We want to find the biaxial strain in the (001) plane that brings the maximum atomic spin moment of Mn3Sn (I4/mmm) to 3.09 μB, with a tolerance of 0.01 μB, using PBEsol calculations in GPAW. Only the settings 0, +1.2, +2.4 and +3.6 % are open to calculation, so the search proceeds over this list alone.

The first run, at 0 %, gives 2.96 μB. The first run sat at the very edge of the available settings, and its value came out too low. That leaves only one direction in which to move, so the next run uses +2.4 %. The result is 3.05 μB. A straight line through the last two runs reaches the target at about +3.5 %. The nearest available setting is +3.6 %, and it gives 3.09 μB. This is within the tolerance of the target, so the search ends here.